**Crystals of space group P4/mmm that contain oxygen with a prescribed shear modulus**

Search among 10 crystals of space group P4/mmm that contain oxygen for a shear modulus of 60 GPa, within 1 GPa. Each candidate is calculated separately with SevenNet-l3i5, using SevenNet. Previous calculations provide the formation energy of all candidates. They are collected in the following table.

```
candidate,formation energy (eV/atom)
SrCaRu2O6,-1.6917
BaZr2PbO6,-2.8004
KRu2BiO6,-1.0251
Ce3ZrO8,-3.3920
KGdRu2O6,-1.6063
BaCaRu2O6,-1.6830
LiInO,-1.1295
RbLaRu2O6,-1.6467
BaSrHf2O6,-3.3753
Sr2TiNbO6,-2.9569
```

Among crystals of space group P4/mmm that contain oxygen, a higher formation energy has mostly gone with a lower shear modulus in earlier results. The search uses this as a guide.

The first candidate is BaSrHf2O6. Its shear modulus comes out at 97 GPa. The value is above the target. The next candidate, LiInO, has a higher formation energy of -1.1295 eV/atom and yields 52 GPa. A straight line through the last two results puts the target at a formation energy of about -1.5288 eV/atom. Of the remaining candidates, KGdRu2O6 comes nearest (-1.6063 eV/atom). It gives 59 GPa. The tolerance is met, and the search ends with this crystal.